**Matching a set effective electron mass across crystals that contain sulfur**

Candidates are calculated one after another until one has an effective electron mass of 0.191 mₑ, within 0.009 mₑ. The pool holds 11 crystals that contain sulfur. The method is PW91 in FLEUR. The structures used here come from an earlier relaxation with PBEsol.

Earlier calculations provide the band gap for all candidates. The table gives them.

| candidate | band gap (eV) |
|---|---|
| SrS (rock salt) | 2.426 |
| MgZnCdS3 (P3m1) | 0.796 |
| Mg3ZnSeS3 (Pmm2) | 2.646 |
| BaNa4S2Br2 (P4/mmm) | 2.236 |
| Li5AgSO2 (P4/mmm) | 2.561 |
| NaBiS2 (R-3m) | 1.487 |
| BaNa4S2Cl2 (P4/mmm) | 2.395 |
| MgZnCd2S4 (P3m1) | 1.631 |
| ZnHgS2 (P3m1) | 0.460 |
| HgPbS2 (P3m1) | 0.697 |
| MgZnPbS3 (P3m1) | 0.713 |

The choice of candidate follows a rule for crystals that contain sulfur. In earlier results, a larger band gap mostly came with a larger effective electron mass. Candidate one is NaBiS2. The calculated value is 0.246 mₑ. This is above the target. The next candidate should have a smaller band gap. The choice is MgZnPbS3 (0.713 eV), which gives 0.285 mₑ. The calculation for MgZnPbS3 did not bring the target closer. Clearly the band gap does not decide alone. The search continues. Because the result is too high, ZnHgS2 is calculated next, as its band gap of 0.460 eV is smaller. It gives 0.074 mₑ. If the last two results are joined by a straight line, the target corresponds to a band gap of roughly 0.600 eV. Among those not yet calculated, HgPbS2 (0.697 eV) is nearest, and the result is 0.196 mₑ. This result meets the target of 0.191 mₑ. The search ends with this crystal.